Finding the wanted Young's modulus among crystals of two elements

Among 11 crystals of two elements, I look for one with a Young's modulus of 262.85 GPa, within 10.00 GPa, calculating one candidate at a time with AM05 in VASP. The table below lists the volume per atom of each candidate from earlier calculations.

| candidate | volume per atom (Å³) |
|---|---|
| BeS (zinc blende) | 14.3 |
| HfRu (CsCl type) | 16.4 |
| K2O (antifluorite) | 21.9 |
| SnO2 (P4_2/mnm) | 12.2 |
| AlCl3 (R-3c) | 20.5 |
| Y2Se3 (P-3m1) | 26.0 |
| GaN (wurtzite) | 11.3 |
| ZrOs (CsCl type) | 17.0 |
| PtAs (NiAs type) | 17.5 |
| CdSe (zinc blende) | 28.5 |
| Se3S (Im-3m) | 20.4 |

The choice follows a trend from earlier results for crystals of two elements: a larger volume per atom mostly comes with a lower Young's modulus.

My first calculation is for CdSe and gives 43.82 GPa. Too low, so I move to a smaller volume per atom. ZrOs has 17.0 Å³ and comes out at 279.10 GPa. A straight line through the last two results puts the target at a volume per atom of about 17.8 Å³. Of the crystals left, PtAs comes nearest (17.5 Å³), and it gives 77.98 GPa. After three runs, the search ends without a match. The results so far and the rule behind the search point to a crystal with a volume per atom between 17.0 Å³ and 17.5 Å³, but none of the untried candidates lies in that range. The closest value comes from ZrOs, at 279.10 GPa.